At which pressure does the lattice parameter a of GeSb2Te2Se2 (Imm2) reach 5.7397 Å, within 0.0030 Å? We answered this with calculations using PBEsol in the unnamed code. Calculations are available only at 0, 0.5, 1 and 2 GPa, so the answer is limited to these settings.

The first run, at 1 GPa, gives 5.7093 Å.

The value so far is too low, and since pressure usually shortens the lattice parameters, the next run moved to 0 GPa, which gave 5.7402 Å.

The target, 5.7397 Å, is thus reached within the tolerance after two runs, and the search ends.